Goal of this search: a density of 8.818 g/cm³ for W3MoTe4Se4 (Cm), with a tolerance of 0.009 g/cm³. The setting varied is strain along [100] under uniaxial stress. Calculations use MACE-MPA-0+D3(BJ) in MACE. The choice of settings is fixed. Calculations can be done at -1, 0, +1 and +2 %, and at no other values.

We start at 0 %. The result is 8.948 g/cm³. Here the result is too high. It is known that stretching a crystal usually lowers its density. Following this, we try +1 %. It yields 8.886 g/cm³.

A straight line through the last two runs reaches the target near +2.1 %. The closest available setting is +2 %. It gives 8.823 g/cm³. The result matches 8.818 g/cm³ within the tolerance. We stop here.